Tuning the volume per atom of Mn3Co2Ni7 (P2/m) by share of Mn replaced by Fe

We want the share of Mn replaced by Fe at which Mn3Co2Ni7 (P2/m) has a volume per atom of 10.862 Å³, with a tolerance of 0.020 Å³. Each run is an r2SCAN calculation in the unnamed code. For this question, the set of allowed settings is fixed: 0, 33.3, 66.7 and 100 %.

The first run, at 66.7 %, gives 10.978 Å³. Too high. A single run does not say which way to change the setting, so the next run is at 33.3 %. It gives 11.160 Å³. The linear estimate from the last two runs is about 88 %. At 100 %, the nearest available setting, the result is 10.872 Å³. This is within the tolerance, so the search ends.